Finding the pressure that gives Al3B5N8 (Pmm2) a target band gap

We determine the pressure at which Al3B5N8 (Pmm2) has a band gap of 2.80 eV. The tolerance is 0.02 eV. Calculations use LDA as implemented in VASP. Before computing these properties, we relaxed each structure with rev-vdW-DF2. Calculations are available only at 0, 1, 2 and 3 GPa.

The initial setting is 0 GPa. It yields 2.57 eV. Starting from the end of the range gives a value that falls short of the target. All remaining settings lie on one side. The next choice is 1 GPa, giving 2.67 eV. We draw a straight line through the last two results. It reaches the target at about 2.3 GPa. At 2 GPa, the nearest option, we obtain 2.75 eV. A linear estimate from the last two runs points to about 2.6 GPa. We run the closest available setting, 3 GPa. This yields 2.83 eV. Between 2 GPa and 3 GPa, two neighbouring settings, the result passes the target of 2.80 eV. Both results lie outside the tolerance. With 2.83 eV, 3 GPa is the closer of the two. The target would be reached at roughly 2.6 GPa on a straight line.